The question is which of 12 single layers has an electron affinity of 3.974 eV, within 0.070 eV. The electron affinity is calculated with LDA in GPAW, for one candidate at a time. All structures had first been relaxed with PBEsol. Below, the band gap of each candidate is given. All values stem from earlier calculations.

| candidate | band gap (eV) |
|---|---|
| CrCoCl6 | 1.0 |
| GaBiS3 | 1.3 |
| GeSnSb4Se8 | 0.3 |
| SrBiSe2F | 0.7 |
| PtSnS4 | 1.1 |
| RhSbS4 | 0.2 |
| TaRhS4 | 0.3 |
| MgCdCl4 | 4.2 |
| AlBSb2 | 0.6 |
| MoSe2 | 1.6 |
| Sb2SeS2 | 0.8 |
| GeSnSb4S8 | 0.5 |

For single layers, a larger band gap mostly goes with a smaller electron affinity. The search uses this as a guide.

First, TaRhS4 is calculated. The result is 5.697 eV. This is too high. So the next candidate should have a larger band gap. It is MgCdCl4, with a band gap of 4.2 eV. It gives 3.976 eV. The value is close enough to 3.974 eV. This crystal is therefore the answer.